# Formation energy of TaNbN2 (P31m) as a function of share of Nb replaced by V

For TaNbN2 (P31m), I searched for the share of Nb replaced by V that gives a formation energy of -1.0793 eV/atom, within 0.0050 eV/atom. The runs used PBE in VASP 6.6.1. At the moment the only settings I can compute are 0, 33.3, 66.7 and 100 %.

The first run, at 33.3 %, gives -1.1546 eV/atom.

The result falls short of the target. One run can't tell me which way to move, so I tried 0 % as well. It came out at -1.1849 eV/atom.

The last step moved the result away from the target. 66.7 %, on the opposite side, gives -1.1117 eV/atom.

A straight line through the last two runs reaches the target at about 96 %. The nearest available setting is 100 %, which gives -1.0778 eV/atom.

This one is within the tolerance. The search is finished.